To find the share of Pb replaced by Sn at which the volume per atom of Pb (fcc) comes to 28.19 Å³ within 0.20 Å³, we ran PET-OMAD-S calculations in UPET 0.3.1. The possible settings were 0, 25, 50, 75 and 100 %, and runs were restricted to these.

The search began at 100 %. The result was 26.31 Å³. After the first run at the end of the range gave too low a value, the only settings left were on one side of it. We ran 50 % next. The result was 28.18 Å³. That result met the target of 28.19 Å³, and no further runs were made.